Target minimum direct gap among crystals of two elements

Which of 11 crystals of two elements has a minimum direct gap of 1.0 eV, to within 0.2 eV? Calculations with RPBE in GPAW, one candidate at a time, answer this. Before these calculations, all structures had been relaxed using PBE. The following table lists the candidates together with their mean atomic mass, known beforehand.

| candidate | structure | mean atomic mass (u) |
|---|---|---|
| PtS | P4_2/mmc | 113.57 |
| SiO2 | P6_3/mmc | 20.03 |
| GeO2 | P3_221 | 34.88 |
| SrH2 | Pnma | 29.88 |
| WS3 | P4/ncc | 70.00 |
| SnO2 | P6_3/mmc | 50.24 |
| Si3N4 | P31c | 20.04 |
| AgCl | rock salt | 71.66 |
| Sn3N4 | P31c | 58.88 |
| SiSn | wurtzite | 73.40 |
| SiO2 | Cc | 20.03 |

Earlier results for crystals of two elements show that those with a higher mean atomic mass mostly have a smaller minimum direct gap, which guides the choice.

The search begins with SiO2 (P6_3/mmc), giving 5.4 eV. The result is too high. Choosing a higher mean atomic mass, we take SiSn, whose mean atomic mass is 73.40 u, and get 0.2 eV. The linear estimate from the last two results is a mean atomic mass of about 65.19 u. The closest remaining candidate is WS3, at 70.00 u, which gives 1.0 eV. That matches the target of 1.0 eV, and the search stops after three runs.